Here is our question. Which of 11 crystals of space group P-1 has a formation energy of -2.39 eV/atom, within 0.09 eV/atom? We calculate the formation energy for one candidate at a time, using PBE in Quantum ESPRESSO. We already know the mean nearest-neighbour distance for every candidate from earlier calculations. Here they are.

```
candidate    mean nearest-neighbour distance (Å)
Sc8AlInN10                                 2.200
RuP4                                       2.225
Ca8SbAsP2I4                                3.008
Y2Sc4AlInN8                                2.231
Pb2B2O5                                    1.607
HfSi2SnO8                                  1.833
HfSiGeSnO8                                 1.880
V4HCl                                      2.148
Li2CuMo2O8                                 1.858
Al2SiO5                                    1.734
YW6P4Cl4                                   2.487
```

We can use earlier results for crystals of space group P-1. In these, a larger mean nearest-neighbour distance usually comes with a higher formation energy. So the mean nearest-neighbour distance helps us choose.

Our first choice is HfSiGeSnO8. For it we obtain -2.18 eV/atom.

This result is too high. So we pick a crystal with a smaller mean nearest-neighbour distance. We choose HfSi2SnO8, whose mean nearest-neighbour distance is 1.833 Å. It gives -2.44 eV/atom.

This crystal is the one we wanted. The search ends after two runs.